Goal for ZnSe (wurtzite): find the biaxial strain in the (10-10) plane that gives a density of 5.03 g/cm³, to within 0.01 g/cm³. Runs are done in GPAW at the PBE level. We can set up runs at -2.4, -1.2, 0, +1.2 and +2.4 % and at no other setting.

Starting at 0 %, the calculation gives 5.10 g/cm³. Stretching a crystal usually lowers its density. With the value too high, that points to +1.2 % as the next setting. Result: 5.03 g/cm³. Close enough to 5.03 g/cm³. Stopped after two runs.